Our question is at what biaxial strain in the (0001) plane the volume per atom of SiGeSn2 (R3m) reaches 29.41 Å³, allowing a tolerance of 0.08 Å³. To answer it, we run calculations with PBE in VASP. Only 0, +1.2, +2.4 and +3.6 % are available as settings for the runs, and any answer must be chosen from among them.

A first run at +2.4 % gives us 29.99 Å³.

Since the result so far is too high and since stretching a crystal usually gives it more volume, the sensible next step is +1.2 %. Running it gives 29.44 Å³. The result lies within the tolerance, which means the search is finished. Reaching 29.41 Å³ took two runs.